We look for a crystal with a volume per atom of 21.7 Å³, within 0.8 Å³, among 11 crystals that contain indium, calculating one candidate after another with TPSS in VASP 6.6.1.

Each candidate comes with a known mean atomic mass, listed here:

| candidate | structure | mean atomic mass (u) |
|---|---|---|
| Al5InN6 | P3m1 | 28 |
| GaInN2 | Pmc2_1 | 53 |
| InAlN2 | P3m1 | 42 |
| Al2Ga3InN6 | Pm | 38 |
| InP | zinc blende | 73 |
| In3SbAs2 | I-4m2 | 103 |
| InAuTeSe | P3m1 | 130 |
| MgIn2Pb | P6_3/mmc | 115 |
| In2SbAs | P4/mmm | 107 |
| AlInO3 | R3m | 38 |
| InAlN2 | Pmc2_1 | 42 |

For crystals that contain indium, past results indicate that the mean atomic mass and the volume per atom tend to rise together. A higher mean atomic mass therefore points to a larger volume per atom, which informs the next choice. The search opens with MgIn2Pb, and the result is 28.8 Å³. Since the value is above the target, a crystal with a lower mean atomic mass comes next. InP, whose mean atomic mass is 73 u, yields 26.3 Å³. That is too high, so the next candidate should have a lower mean atomic mass: GaInN2, with 53 u. It gives 13.7 Å³. So the search stops short. Taken together with the rule that has guided it, the results so far place the wanted mean atomic mass between 53 u and 73 u, and not one of the candidates left to try lies there. Of everything calculated, InP came nearest, with 26.3 Å³.